# The effective electron mass of crystals that contain germanium: a search for a target value

Calculations with PBE in GPAW 26.7.0 are used to identify which of 15 crystals that contain germanium reaches an effective electron mass of 0.526 mₑ, within 0.020 mₑ, by taking the candidates one at a time. From earlier calculations, we know the band gap of each candidate. The values are collected in the table below.

```
candidate    structure  band gap (eV)
HfGeO4            P2/c           3.33
Mg2Ge2As3P          C2           0.80
Si3Ge               Cm           0.33
HfGe5N8             Pm           1.44
SiGeO4            P321           3.47
Si7Ge3             R3m           0.37
Si4GePbN8          I-4           1.67
Zn4Ge3SnO12         Cm           2.01
HfGe2SnO8        I-4m2           2.10
Zr2HfGeS8         C222           0.52
NbGeAsO6          P312           0.90
ZrTiGe2O6         I4mm           1.70
Si3GeO8          P-4m2           4.64
Zn2GeSnO6         Ima2           1.77
Cs2GePbI6       P4/mmm           0.83
```

Since earlier results for crystals that contain germanium show that a larger band gap mostly goes with a larger effective electron mass, the band gap of each candidate serves as a guide in choosing which one to try. We start with Mg2Ge2As3P, for which the calculation gives 0.082 mₑ. That result is too low, so a crystal with a larger band gap comes next: Si3GeO8, whose band gap is 4.64 eV. It gives 0.579 mₑ. Because the last value is too high, the next candidate should have a smaller band gap. SiGeO4, at 3.47 eV, is chosen and yields 0.574 mₑ. Being above the target, the result points toward a smaller band gap, so we calculate HfGeO4 (3.33 eV) and find 0.533 mₑ. This is within the tolerance around the target of 0.526 mₑ, so the crystal sought has been found.